Problem: which of 12 crystals of space group P6_3/mmc has a minimum direct gap of 1.51 eV, to within 0.06 eV? We calculate the minimum direct gap with MS2 in VASP 6.6.1, one candidate at a time. From earlier calculations we have the following values of mean nearest-neighbour distance for the candidates.

\begin{tabular}{lr}
\hline
candidate & mean nearest-neighbour distance (Å) \\
\hline
Li3P & 2.45 \\
BaO & 2.60 \\
Si & 2.35 \\
C & 1.53 \\
PbS & 2.88 \\
Li3N & 2.03 \\
MgWN2 & 2.13 \\
ScN & 2.16 \\
BaLiBi & 3.15 \\
Li3As & 2.53 \\
BaLiSb & 3.09 \\
Li3Bi & 2.72 \\
\hline
\end{tabular}

For crystals of space group P6_3/mmc, earlier results suggest a simple rule: a larger mean nearest-neighbour distance usually means a smaller minimum direct gap. We let this rule steer the search.

1. The first calculation, for BaO, gives 2.49 eV.
2. The value exceeds the target. Next is BaLiSb, with a larger mean nearest-neighbour distance, namely 3.09 Å. The calculation gives 1.05 eV.
3. Drawing a straight line through the last two results, we expect the target at a mean nearest-neighbour distance of roughly 2.93 Å. We take PbS (2.88 Å) and obtain 1.55 eV.

With 1.55 eV, PbS is close enough to 1.51 eV. The search took three runs.